# Tuning the mean nearest-neighbour distance of TiPd2PtSi4 (Pm) by shear strain between [010] and [001]

Calculations with PBEsol in VASP are used to determine the shear strain between [010] and [001] at which TiPd2PtSi4 (Pm) has a mean nearest-neighbour distance of 2.462 Å, within 0.001 Å. Calculations are available only at 0, +2.25, +4.5 and +6.75 %, so the question can be answered only for these settings.

Starting at +2.25 %, the calculation returns 2.468 Å.

Because the value exceeds the target and one run gives no direction, the next calculation is made at +6.75 %, with the result 2.457 Å.

A linear estimate based on the last two results gives about +4.7 %. At +4.5 %, the nearest available setting, the value is 2.462 Å.

The result is close enough to the target value of 2.462 Å, so the search ends after three runs.